Crystals of two elements: selection by Debye temperature

Among 9 crystals of two elements, one is sought whose Debye temperature lies within 20 K of 1886 K. The Debye temperature is obtained candidate by candidate from PBE calculations in VASP.

The table below lists the volume per atom for each candidate, taken from earlier calculations.

```
candidate    structure  volume per atom (Å³)
NaS              P-62m                22.860
Ni3Ir       Cu3Au type                11.810
FeSi2           P4/mmm                12.515
LaAu3           P4/mmm                22.940
NaPt2      cubic Laves                18.118
CuIr            P4/nmm                13.387
SiSn              R-3m                27.794
SrI2          fluorite                43.784
BN            wurtzite                 5.973
```

For crystals of two elements, earlier calculations indicate that the Debye temperature is mostly lower where the volume per atom is larger. The selection of candidates follows this trend. The first calculation, for LaAu3, yields 115 K. The result falls short of the target. The next candidate is therefore Ni3Ir, whose volume per atom is smaller at 11.810 Å³, and it yields 419 K. With the result below the target, BN follows, having a volume per atom of 5.973 Å³, which is smaller. Its result is 1893 K. The result falls within the tolerance of the target, so this is the crystal being sought.